The question here is at which biaxial strain in the (0001) plane the minimum direct gap of W2Mo2Se3S5 (P3m1) reaches 1.15 eV, within 0.03 eV, and we answer it with LDA calculations in SIESTA. The geometries used here come from an earlier relaxation with PBE+D3(BJ). Keep in mind, though, that runs are possible at -3, -1.5, 0 and +1.5 % and nowhere in between.

The first run is at 0 %, and it comes out at 0.68 eV.

That's below the target. Since one run can't tell us the direction, we add a run at -3 %, which gives 1.13 eV.

That result is within the tolerance, and the search ends.